**On the strain along [0001] under uniaxial stress required for a prescribed band gap of Al2In3P5 (R3m)**

This study seeks the strain along [0001] under uniaxial stress that brings the band gap of Al2In3P5 (R3m) to 1.047 eV, within 0.009 eV, by means of PBEsol calculations with VASP 6.6.1. Calculations could be carried out only at 0, +0.8, +1.6 and +2.4 %.

The first run, at 0 %, gives 1.142 eV.

A result that is too high at the outermost setting leaves only one direction open. The subsequent run therefore used +1.6 %, for which the value was 1.044 eV.

This falls within the tolerance, and the search is accordingly concluded.